### Finding the biaxial strain in the (111) plane that gives ScS (rock salt) a chosen mean nearest-neighbour distance

For ScS (rock salt), the mean nearest-neighbour distance should reach 2.633 Å, within 0.002 Å. The task is to find the biaxial strain in the (111) plane at which this happens. Each run is a PET-OMat-S calculation in UPET. Results can be computed for 0, +1.5, +3 and +4.5 %, but not for any other setting.

At 0 %, the first run gives 2.611 Å.

So far the result is too low. Since stretching a crystal usually moves its atoms apart, the next setting should be +1.5 %. The run with +1.5 % gives 2.621 Å.

A linear estimate from the last two runs puts the target near +3.3 %. The closest setting I can use is +3 %. The result there is 2.634 Å.

This meets the target of 2.633 Å. The answer is +3 %, with 2.634 Å. It took three runs in total.